## Finding a crystal with a set lattice thermal conductivity at 300 K among crystals that contain selenium

I search 10 crystals that contain selenium for a lattice thermal conductivity at 300 K of 8.15 W/(m K) ± 0.20 W/(m K), calculating one candidate after another with PBEsol in VASP.

Earlier calculations give the transverse speed of sound of each candidate:

| candidate | transverse speed of sound (km/s) |
|---|---|
| K2Se (antifluorite) | 1.927 |
| BaSe (rock salt) | 2.112 |
| Mg2CdSeS2 (Cmc2_1) | 2.180 |
| Ba3SeS2 (P-3m1) | 2.304 |
| Na8Se3S (Pm-3m) | 2.532 |
| NaLi7Se4 (P-43m) | 2.782 |
| RbLuSe2 (R-3m) | 2.053 |
| YTlSe2 (R-3m) | 1.967 |
| Zn3CdSe4 (P-4m2) | 2.109 |
| Li4SeS (P4/mmm) | 3.562 |

Earlier results for crystals that contain selenium show that those with a higher transverse speed of sound mostly have a higher lattice thermal conductivity at 300 K. I use this to guide the choice.

Starting with Mg2CdSeS2, I obtain 5.85 W/(m K). Below the target, so the next candidate should have a higher transverse speed of sound. Na8Se3S, at 2.532 km/s, gives 3.27 W/(m K). Na8Se3S moved the result further from the target, so the transverse speed of sound alone is not a reliable guide. Since the value falls short, I move to a higher transverse speed of sound and choose Li4SeS (3.562 km/s). The result is 8.20 W/(m K). This crystal meets the target, which ends the search after three runs.